We search 12 crystals that contain silver for one with a minimum direct gap of 1.20 eV (to within 0.06 eV), calculating candidates one by one with LDA in GPAW 26.7.0. All structures had been relaxed with HSE06 before these calculations. For all candidates, the mean atomic mass is known in advance:

| candidate | mean atomic mass (u) |
|---|---|
| AlAgS2 (P3m1) | 49.74 |
| AlAgTe2 (I-42d) | 97.51 |
| CdCuAgSiTe4 (I-4) | 102.79 |
| GaCd2AgS4 (I-42m) | 66.33 |
| BeAg2SnS4 (I-4) | 58.96 |
| AgBF4 (Cmcm) | 32.45 |
| AlAgHg2S4 (I-42m) | 83.03 |
| ZnAg2SiS4 (I-4) | 54.68 |
| ScInAg2S4 (P222_1) | 62.97 |
| CaInAgSe3 (Cm) | 83.28 |
| VAg3Te4 (P-43m) | 110.62 |
| SrAgBiSe3 (P2_1/m) | 106.90 |

In earlier results for crystals that contain silver, candidates with a higher mean atomic mass were mostly those with a smaller minimum direct gap. This informs which one we try next.

The first candidate is AlAgHg2S4, with a minimum direct gap of 0.42 eV. Since the value falls short, we try ZnAg2SiS4, whose mean atomic mass is lower at 54.68 u. It gives 1.55 eV. Drawing a straight line through the latest two results gives a mean atomic mass of about 63.46 u. We calculate ScInAg2S4 (62.97 u) and obtain 1.24 eV. This is the crystal we were after, which completes the search.